Finding the pressure that gives Ti7C3N4 (I4mm) the mean nearest-neighbour distance we want

Which pressure gives Ti7C3N4 (I4mm) a mean nearest-neighbour distance of 2.066 Å, to within 0.001 Å? We find out by calculating with GFN1-xTB in tblite 0.8.0. The runs are limited to 0, 1.5, 3 and 4.5 GPa, and nothing in between.

We start at 0 GPa and get 2.069 Å. Right now we are too high. Here the physics helps: pressure usually brings the atoms closer together. That points us to 1.5 GPa, which gives 2.066 Å. That falls inside the tolerance around the target, and we are done after two runs.